For Cd4TeSe2S (P3m1), the biaxial strain in the (0001) plane is varied until the volume per atom reaches 29.0 Å³ within 0.1 Å³. Each run is a Stillinger-Weber calculation in LAMMPS. At present, the runs are limited to -1.5, -0.75, 0, +0.75 and +1.5 %.

First, at 0 %: 28.4 Å³.

So far the result is too low, and stretching a crystal usually gives it more volume. This points to +1.5 % as the next setting. It gives 29.0 Å³. Since this lies within the tolerance of the target, no further runs are needed.